Screening films that contain oxygen by electron affinity

Our aim was to identify, among 12 films that contain oxygen, a crystal with an electron affinity of 4.889 eV to within 0.200 eV. Each candidate's electron affinity was calculated in turn with WC in Quantum ESPRESSO. The structures used here were relaxed beforehand with PBE.

The table below lists the band gap of the candidates, taken from calculations carried out earlier.

| candidate | crystal structure | film | band gap (eV) |
|---|---|---|---|
| AlPO4(001) | P2_1 | 4.5 Å | 5.52 |
| Y2Si2SO6(110) | – | 11 Å, S at the surface | 4.12 |
| GeO2(100) | rutile | 8.9 Å | 1.87 |
| TiSiO4(100) | Cmmm | 12.6 Å | 1.33 |
| Lu2O3(0001) | – | 12 Å, O at the surface | 3.83 |
| ZrO2(100) | – | 9 Å, Zr at the surface | 2.90 |
| Lu2SO2(0001) | – | 12 Å, S at the surface | 2.25 |
| Zr3Ti2O10(100) | – | 9 Å, Ti at the surface | 1.69 |
| MgO(001) | rock salt | 17.0 Å | 3.66 |
| ZnCdO2(11-20) | P3m1 | 6.9 Å | 0.88 |
| TiO2(110) | I4_1/amd | 5.4 Å | 2.83 |
| Zr3Sn2O10(100) | – | 9 Å, Sn at the surface | 0.58 |

Among films that contain oxygen, a larger band gap has generally gone together with a smaller electron affinity in earlier results, so the search was steered accordingly.

1. The search opened with ZrO2(100), which gave 2.190 eV.
2. Since the value lay below the target, the next candidate was Zr3Sn2O10(100), which has a smaller band gap of 0.58 eV, and its calculation returned 5.229 eV.
3. A linear estimate from the latest two points places the target at a band gap of about 0.84 eV, and ZnCdO2(11-20), whose band gap of 0.88 eV is closest among those left, gave 4.993 eV.

The search therefore stopped with this crystal as the one being looked for.